Here we want to know what biaxial strain in the (001) plane brings the mean nearest-neighbour distance of InCuAgSn (Pm) to 2.7240 Å, within a tolerance of 0.0020 Å. Each step is a calculation with PET-MAD-S 1.6 using UPET. For this question, the allowed settings are -2.4, 0, +1.2 and +2.4 %. A run at any other setting is not possible.

The first calculation, at 0 %, gives 2.7170 Å. So far the value is too low. Since stretching a crystal usually moves its atoms apart, the next setting should lie on the side this points to, so we try +2.4 %. It gives 2.7294 Å. From the last two runs, a linear estimate puts the target at roughly +1.4 %. We take +1.2 %, the nearest available setting, and obtain 2.7246 Å. Here the result matches the target of 2.7240 Å within the tolerance, and the search ends.